This run series determines the biaxial strain in the (0001) plane at which the density of SiGe (P-6m2) reaches 3.71 g/cm³, within 0.01 g/cm³. Each run is a Tersoff calculation in LAMMPS. Runs are possible only at the following settings: 0, +1.2, +2.4 and +3.6 %.

A first calculation is made at 0 %. It returns 3.93 g/cm³. The value so far is too high. Since stretching a crystal usually lowers its density, the next setting is taken from the side this points to. That setting is +1.2 %. It gives 3.86 g/cm³. The last two results define a straight line. This line meets the target at about +3.8 %. The next run uses the nearest setting, +3.6 %, and gives 3.71 g/cm³. This value lies within the tolerance. The search is complete after three runs.

The table that follows gives all runs in the sequence in which they were carried out.

| strain (%) | density (g/cm³) |
|---|---|
| 0 | 3.93 |
| 1.2 | 3.86 |
| 3.6 | 3.71 |